Calculations with PBEsol, run in GPAW 26.7.0, were used to find the biaxial strain in its plane that brings the film height of VTe2 (single layer) to 3.46 Å, allowing a deviation of 0.01 Å. For this question the available runs cover 0, +1, +2 and +3 % only.

The first run, at +3 %, gives 3.40 Å.

The opening run sat at the end of the available range and fell short of the target. Only one direction is left to try, so +2 % follows, with a result of 3.43 Å.

By a linear estimate from the last two runs, the target should lie near +1.0 %. Using the closest available setting, +1 %, gives 3.46 Å.

This result lies within the tolerance, and the search ends.

The following table gathers all of these runs in the order in which they were carried out.

| strain (%) | height (Å) |
|---|---|
| 3 | 3.40 |
| 2 | 3.43 |
| 1 | 3.46 |